Finding a crystal with a specified maximum gap near the Fermi level among point defects in crystals that contain boron

A maximum gap near the Fermi level of 5.578 eV, with a tolerance of 0.200 eV, is to be found among 12 point defects in crystals that contain boron. Each candidate is calculated separately with GFN1-xTB in tblite.

The following table lists the previously calculated distance to the site's neighbours of each candidate.

| candidate | crystal structure | defect | mean distance to neighbours (Å) |
|---|---|---|---|
| B3PN2 | Cm | S-doped, cell of 36 atoms | 1.92 |
| B5As2P3 | Imm2 | Se-doped, cell of 30 atoms | 2.12 |
| B3AsP2 | Imm2 | Te-doped, cell of 30 atoms | 2.21 |
| GaB4P5 | Cm | Te-doped, cell of 30 atoms | 2.30 |
| GaB5As6 | Pmm2 | Zn-doped, cell of 24 atoms | 2.33 |
| BP | I-4m2 | Be-doped, +1.5% biaxial strain in the (001) plane, cell of 32 atoms | 2.06 |
| BN | wurtzite | C-doped, cell of 36 atoms | 1.58 |
| B3P2N | Cmc2_1 | S-doped, cell of 48 atoms | 1.89 |
| BAs | zinc blende | Cd-doped, cell of 54 atoms | 2.34 |
| GaB4P2N3 | R3m | Pb-doped, cell of 40 atoms | 2.19 |
| B6P5N | Cm | 6.67% S | 2.03 |
| B6PN5 | P31m | 16.7% C | 1.62 |

The choice was guided by a trend seen in earlier results for point defects in crystals that contain boron: a larger distance to the site's neighbours mostly comes with a smaller maximum gap near the Fermi level.

1. The search begins with B6P5N with 6.67% S. Its maximum gap near the Fermi level comes out as 1.432 eV.
2. To bring the result up, B6PN5 with 16.7% C was tried, having a smaller distance to the site's neighbours of 1.62 Å. It gives 5.639 eV.

This is therefore the crystal that was being looked for, with the target of 5.578 eV met within tolerance.